We want the biaxial strain in the (001) plane at which Al2GaAsP2 (Cm) has a volume per atom of 22.51 Å³, to within 0.05 Å³. The runs use GFN1-xTB in tblite. The available settings are 0, +1, +2 and +3 %. There are no runs at any other setting.

At 0 %, the result is 21.84 Å³. The value so far is too low. Since stretching a crystal usually gives it more volume, the next setting to try is +2 %, on the side that this points to. It gives 22.52 Å³. That is within the tolerance, so the search stops here. Between the runs, interpolation puts exactly 22.51 Å³ at roughly +1.97 %.